Screening crystals that contain copper by formation energy

This search looks for a crystal among 13 crystals that contain copper whose formation energy comes to −1.51 eV/atom, to within 0.06 eV/atom. Each is calculated in turn with PBE in VASP 6.6.1. Earlier calculations supply mean nearest-neighbour distance for all candidates, listed below.

| candidate | mean nearest-neighbour distance (Å) |
|---|---|
| Y2Ga8Cu (P4/mmm) | 2.792 |
| MgCd2CuO4 (Amm2) | 2.045 |
| CoNiCuPt (P4mm) | 2.545 |
| AlCu (Imma) | 2.588 |
| Sc2CuGeN4 (P-6m2) | 2.033 |
| Cu3AuCl4 (I4/mmm) | 2.536 |
| ScAlCu2O4 (P2/m) | 1.897 |
| InCu2 (Amm2) | 2.671 |
| CuBr2 (P2_1/c) | 2.437 |
| InCu2AuSn2 (I4mm) | 2.761 |
| BaNaCuO2 (C2/c) | 2.083 |
| MnCuPb2O4 (P4/mmm) | 2.078 |
| Cu2Pd5 (C2/m) | 2.673 |

Earlier results on crystals that contain copper show a trend: where mean nearest-neighbour distance is larger, formation energy is mostly higher. Candidates are chosen with this in mind.

Starting with Y2Ga8Cu, the formation energy comes out as −0.40 eV/atom. The result is above target, so CuBr2, with a smaller mean nearest-neighbour distance of 2.437 Å, is next. It gives −0.32 eV/atom. CuBr2 moves away from the target despite its mean nearest-neighbour distance. The rule of thumb is only rough. Result too high. Next candidate ScAlCu2O4, mean nearest-neighbour distance 1.897 Å, smaller than before. Result −2.18 eV/atom. Straight-line estimate for mean nearest-neighbour distance: 2.092 Å. Of the remaining crystals, BaNaCuO2 (2.083 Å) comes closest. Result −1.53 eV/atom. This crystal is the one the search was looking for.